### Density of states near the Fermi level of Al2Cu (I4/mcm) as a function of share of Cu replaced by V

Calculations with LDA in CP2K are used to find the share of Cu replaced by V at which Al2Cu (I4/mcm) attains a density of states near the Fermi level of 0.38 states/eV per atom, to within 0.01 states/eV per atom. Before these calculations, the structures had been relaxed using r2SCAN. Runs can be carried out at 0, 6.25, 12.5 and 25 %, and at no other setting.

At 0 %, the initial run gives 0.34 states/eV per atom.

The value from the first run, made at the end of the available range, is too low. The search accordingly moves to the settings that remain on one side, beginning with 6.25 %, which gives 0.38 states/eV per atom.

The result therefore matches the target of 0.38 states/eV per atom within the tolerance, and no further runs are needed.